# Looking among crystals that contain barium for a given formation energy

Among 12 crystals that contain barium, I want the one whose formation energy comes to -1.30 eV/atom within 0.10 eV/atom. The formation energy is calculated with PBE in SIESTA, candidate by candidate. I already have the mean atomic mass for each of them:

```
candidate            mean atomic mass (u)
BaZrNbPbO6 (Pmm2)                    62.5
Ba2ScVN4 (P4mm)                      53.3
Ba2CuI2Cl4 (I4/mmm)                  81.5
Ba2ZrTiO6 (Pmm2)                     51.0
Ba2NbAlSe6 (P4/mmm)                  86.8
BaCu2S2 (I4/mmm)                     65.7
Ba2Mg3Hf2Co2 (P2/m)                  91.4
BaCa2F6 (P-3m1)                      36.8
Ba2TaSnO6 (Fm-3m)                    67.0
Ba2YCu4O8 (Cmmm)                     49.7
BaSrPb2S4O16 (Pm)                    42.6
Ba2ScTaO6 (Amm2)                     59.7
```

In earlier results for crystals that contain barium, mean atomic masses and formation energies mostly rise together, a higher mean atomic mass with a higher formation energy. That guides which candidate I try. For BaSrPb2S4O16, the first candidate, the formation energy is -1.77 eV/atom. Too low, so next a crystal with a higher mean atomic mass: Ba2ZrTiO6, at 51.0 u. It gives -3.40 eV/atom. For Ba2ZrTiO6 the value went the wrong way despite its mean atomic mass, so the rule of thumb does not hold every time. The search continues. Since the value is too low, I pick Ba2CuI2Cl4, whose mean atomic mass is higher at 81.5 u. Result: -1.77 eV/atom. A straight line through the last two results puts the target at a mean atomic mass of about 90.3 u. Of the candidates left, Ba2Mg3Hf2Co2 is nearest (91.4 u), and it gives 0.14 eV/atom. The linear estimate from the last two results is a mean atomic mass of roughly 83.9 u. The closest remaining candidate is Ba2NbAlSe6, at 86.8 u. Result: -1.27 eV/atom. This crystal meets the target of -1.30 eV/atom, and the search is over.